## Locating the pressure that yields a desired lattice parameter c for MoPBr (P-6m2)

We determine the pressure at which MoPBr (P-6m2) attains a lattice parameter c of 11.85 Å to within 0.01 Å, using LDA in CP2K. No setting other than 0, 1.5, 3 and 6 GPa can be sampled.

The search begins at 0 GPa, with a result of 12.14 Å.
1.5 GPa is chosen next because the value is too high and pressure usually shortens the lattice parameters. This run gives 12.05 Å.
The last two results, joined by a straight line, meet the target at roughly 4.8 GPa. At 6 GPa, the nearest setting, the calculation yields 11.85 Å.
The result is close enough to the target of 11.85 Å, so no further runs are needed.